Ni3PtGe4 (Pm): finding the strain along [010] under uniaxial stress that gives the wanted volume per atom

The task: find the strain along [010] under uniaxial stress at which Ni3PtGe4 (Pm) has a volume per atom of 14.690 Å³, within 0.009 Å³. We use MACE-MPA-0 in MACE for each run. The calculations can be done at 0, +1.5, +3 and +4.5 %. No other settings are available.

The first run, at 0 %, gives 14.574 Å³.

The last value was too low. Since stretching a crystal usually gives it more volume, the right move is toward +3 %. The result there is 14.688 Å³.

That falls within the tolerance. We are done after two runs.